This page records a search for the pressure that brings the volume per atom of K2TaNbO6 (Fm-3m) to 12.50 Å³ (tolerance 0.02 Å³), using PBEsol in SIESTA. I have 0, 2.5, 5 and 7.5 GPa to choose from when setting up runs, and nothing in between.

At 0 GPa the result is 12.65 Å³.

The result so far is too high. Since pressure lowers the volume per atom, I moved to 2.5 GPa, which gives 12.51 Å³.

That is within the tolerance, so the search ends here.